The aim is to find the share of Ga replaced by In at which GaSbTeSe2 (single layer) has a lattice parameter a of 3.9177 Å, within 0.0070 Å. The runs use PBEsol in VASP. The possible settings are 0, 33.3, 66.7 and 100 %. Values between them were not calculated.

At 66.7 %, the first result is 4.0106 Å. The result is too high. A second run at 0 % shows the direction. It gives 3.9139 Å. This is within the tolerance, and the search ended.